Sought is the pressure at which Ta2O5 (C2/c) has a lattice parameter c of 5.493 Å, within 0.004 Å. Calculations with r2SCAN in VASP 6.6.1 are used. Calculations can be carried out only at 0, 2, 4 and 6 GPa.

The calculation at 0 GPa yields 5.542 Å. It is known that pressure usually shortens the lattice parameters. With the current value too high, 2 GPa was therefore chosen next, and 5.517 Å was obtained. Linear estimation from the last two runs gives about 3.9 GPa. The run is made at 4 GPa, the closest available, with the result 5.493 Å. Since the target is reached within the tolerance, the search is complete.